## Finding a target net spin moment per atom among films with (11-20) faces

The question is which of 11 films with (11-20) faces has a net spin moment per atom of 0.669 μB, within 0.030 μB. The net spin moment per atom is calculated for one candidate at a time with r2SCAN in the unnamed code. Prior to these calculations, the structures were relaxed with PBE. Values of density of states near the Fermi level, known for each candidate from previous calculations, are summarised in the following table.

| candidate | crystal structure | film | DOS within 0.2 eV of the Fermi level (states/eV per atom) |
|---|---|---|---|
| Co2Pt3Ir(11-20) | – | 8 Å, Ir at the surface | 0.929 |
| CoAg(11-20) | R-3m | 9.5 Å | 0.604 |
| Ta5V2N7(11-20) | – | 10 Å, V at the surface | 0.165 |
| Ni2Pd(11-20) | P-3m1 | 6.6 Å | 0.979 |
| Co2Cu5Pt7(11-20) | – | 10 Å, Co at the surface | 0.543 |
| Ta3V2N5(11-20) | – | 7 Å, V at the surface | 0.168 |
| Al3Co3Ni2Pt2(11-20) | – | 8 Å, Co at the surface | 0.492 |
| Ni2Cu5Pt7(11-20) | – | 10 Å, Ni at the surface | 0.653 |
| Co3Ge2(11-20) | P-6m2 | 7.9 Å | 0.721 |
| CoNiPt(11-20) | P3m1 | 6.6 Å | 0.788 |
| TiWCN(11-20) | P3m1 | 4.4 Å | 0.550 |

For films with (11-20) faces, earlier results indicate that the net spin moment per atom is mostly larger when the density of states near the Fermi level is higher. This trend was applied when selecting candidates.

First, Ni2Cu5Pt7(11-20) is tried, giving 0.197 μB.

The value lies below the target, and a candidate with a higher density of states near the Fermi level is taken: Ni2Pd(11-20) (0.979 states/eV per atom), which gives 0.667 μB.

With this, the sought crystal is found, and no further candidates were calculated.